### The work function of In (bcc) as a function of thickness of a film with (001) faces

Calculations with PBEsol, performed in VASP, are used to determine the thickness of a film with (001) faces at which the work function of In (bcc) equals 4.208 eV to within 0.010 eV. Calculations are available only at the following settings: 5.6, 7.4, 9.3 and 11.2 Å.

At 9.3 Å, the initial calculation yields 3.948 eV.

This is below the target, and a single run does not show in which direction to move. A second run is therefore made at 11.2 Å, giving 3.921 eV.

The previous step proved to be in the wrong direction, and a run at 7.4 Å, on the opposite side, returns 4.162 eV.

The last step brought the value closer but fell short, so the setting is advanced to 5.6 Å. The result is 4.204 eV.

With this result inside the tolerance, the search is complete after four runs.